At which biaxial strain in the (001) plane does the mean nearest-neighbour distance of HfTeF2 (P4/mmm) come to 2.218 Å, within 0.003 Å? This is answered with PBEsol in GPAW. Runs are available only at -2, -1, 0, +1 and +2 %.

The first run, at -2 %, gives 2.205 Å.

The next run uses 0 % and gives 2.234 Å. This choice follows from the last result, which was too low, and from the fact that stretching a crystal usually moves its atoms apart.

By a linear estimate from the last two runs, the target lies at about -1.1 %. The next run is at -1 %, the closest setting. It gives 2.219 Å.

With this, the target is reached. Three runs were needed in total.